Searching crystals of two elements for a target minimum direct gap

Which of 13 crystals of two elements has a minimum direct gap of 3.514 eV, within 0.200 eV? The minimum direct gap is calculated with PBEsol+U in the unnamed plane-wave code, one candidate at a time.

Below, the candidates are listed with their known mean atomic masses.

| candidate | mean atomic mass (u) |
|---|---|
| SnO2 (rutile) | 50 |
| SiO2 (P4_2/mnm) | 20 |
| GeO2 (rutile) | 35 |
| Li2S (P6_3/mmc) | 15 |
| TiO2 (P4_2/mnm) | 27 |
| TiO2 (rutile) | 27 |
| SnO2 (P4_2/mnm) | 50 |
| GeO2 (P4_2/mnm) | 35 |
| Cu3N (ReO3 type) | 51 |
| Cu2S (Cmcm) | 53 |
| ZnTe (zinc blende) | 96 |
| SiO2 (rutile) | 20 |
| HfO2 (P4_2/mnm) | 70 |

The choice is guided by a trend seen earlier for crystals of two elements. Those with a higher mean atomic mass mostly show a smaller minimum direct gap.

First calculated: TiO2 (P4_2/mnm), giving 2.318 eV. The value falls short, so the next choice is Li2S, with a lower mean atomic mass of 15 u. It comes out at 3.448 eV. That matches the target 3.514 eV within the tolerance, and the search ends after two runs.